Using PET-OMat-S in UPET, we calculated the longitudinal speed of sound of one candidate at a time, looking among 14 crystals of space group C2/m for a value of 5.36 km/s within 0.20 km/s.

Before the search, we gathered the mean nearest-neighbour distance of each candidate from earlier calculations:

| candidate | mean nearest-neighbour distance (Å) |
|---|---|
| AgHgPd2 | 2.8514 |
| Ge4Sn3Se7 | 2.8230 |
| Hf6C5 | 2.2414 |
| Si5Sn | 2.3977 |
| Ti5MoC6 | 2.1619 |
| Ta4NbCrC4 | 2.1553 |
| Sc2GaIn2N5 | 2.2243 |
| Fe3NiPt2 | 2.6216 |
| Sc3AlInN5 | 2.1757 |
| CuAu4 | 2.6979 |
| Al5Cu4Ag | 2.5000 |
| MnCoNi2 | 2.4796 |
| Hf6CN5 | 2.2582 |
| NbMo5N6 | 2.1673 |

For crystals of space group C2/m, earlier results indicated that a larger mean nearest-neighbour distance mostly went with a lower longitudinal speed of sound. We used this to choose among the candidates.

1. For the first candidate, AgHgPd2, the calculation gave 3.58 km/s.
2. The last value fell short of the target, so Fe3NiPt2, with its smaller mean nearest-neighbour distance of 2.6216 Å, was calculated next, giving 4.63 km/s.
3. From the last two results, a linear estimate gave a mean nearest-neighbour distance of about 2.4618 Å. Of those not yet calculated, MnCoNi2 was nearest at 2.4796 Å. It gave 5.25 km/s.

This crystal fell within the tolerance, so the search was complete after three runs.